I want to find the share of C replaced by Si at which C (diamond) has a volume per atom of 15.603 Å³, within 0.700 Å³. For this, I run MEAM calculations in LAMMPS. I can run the calculations only at the following settings: 0, 62.5, 75 and 100 %.

At 62.5 %, the first calculation yields 12.809 Å³.

Too low so far. Since a single point does not tell me the direction, I run at 75 % as well and obtain 15.246 Å³. This is close enough to 15.603 Å³, so no further run is needed.